Out of 11 crystals that contain lanthanum, one with a maximum zone-centre phonon frequency without LO shift of 172.64 cm⁻¹ is wanted, within 20.00 cm⁻¹. The maximum zone-centre phonon frequency without LO shift of each candidate is calculated separately, with PET-OMAD-S in UPET.

The following table gives the mean atomic mass of every candidate. These values are known beforehand.

```
candidate                   mean atomic mass (u)
La3Ge2N3O4 (Immm)                          55.67
LiLaAg2 (P4/mmm)                           90.40
LaTl (CsCl type)                          171.64
RbLaS2 (R-3m)                              72.12
LaIr2 (cubic Laves)                       174.45
LaYO3 (P-6m2)                              55.16
La6MgIn (P4/mmm)                          121.57
LaZnGaPt (R3m)                            117.27
LaGaSe3 (cubic perovskite)                 89.11
La2AlPtGe2 (Imm2)                         107.52
La2ZnNiSe6 (R-3)                           87.57
```

The selection is guided by a trend seen in earlier results for crystals that contain lanthanum: a higher mean atomic mass mostly comes with a lower maximum zone-centre phonon frequency without LO shift.

A first calculation for La2AlPtGe2 gives a maximum zone-centre phonon frequency without LO shift of 344.35 cm⁻¹. Since the value is too high, the next choice is La6MgIn, with a higher mean atomic mass of 121.57 u. The result is 172.79 cm⁻¹. With 172.79 cm⁻¹, La6MgIn meets the target of 172.64 cm⁻¹. This took two runs.